Search over biaxial strain in the (10-10) plane for Li4NCl (R-3m), target minimum optical phonon frequency 118 cm⁻¹ within 1 cm⁻¹, using PBEsol in VASP. Choice of setting is restricted to -1.5, 0, +1.5 and +3 %.

The first setting, 0 %, gives 138 cm⁻¹.

The value is above target. One run does not show which way to go, so -1.5 % is tried next, giving 146 cm⁻¹.

A straight line through the last two runs reaches the target near +3.8 %. The nearest available setting is +3 %, which gives 118 cm⁻¹.

The target of 118 cm⁻¹ is met within tolerance, so the search stops here.